We search for the strain along [111] under uniaxial stress at which the density of SrTiO3 (cubic perovskite) reaches 5.243 g/cm³ within 0.006 g/cm³, using PBEsol calculations in ABINIT. The available settings are limited to -2.4, -1.2, 0, +1.2 and +2.4 %.

We start at 0 % and obtain 5.183 g/cm³. So far the result is too low. From physics, stretching a crystal usually lowers its density. This points to -2.4 %, and the run gives 5.247 g/cm³. This satisfies the tolerance, and the search concludes.